The aim is to find the biaxial strain in the (0001) plane at which the strain normal to the plane of ZnCdHgS3 (P3m1) reaches -0.79 %, within 0.20 %. This is determined by calculations with PBE in GPAW 26.7.0. Calculations are available only at the following settings: -2, -1, +1 and +2 %.

Starting at -2 %, the calculation returns 1.54 %. It is known that a crystal that is stretched in a plane usually gets thinner across it. As the value was too high, the search moved to -1 %, and the result was 0.76 %. Linear estimation from the last two runs places the target near +1.0 %. The closest available setting, +1 %, gives -0.75 %. This meets the target within the tolerance. In total, three runs were needed.

For reference, the runs are tabulated below in the order in which they were made.

\begin{tabular}{lr}
\hline
strain (\%) & normal strain (\%) \\
\hline
-2 & 1.54 \\
-1 & 0.76 \\
1 & -0.75 \\
\hline
\end{tabular}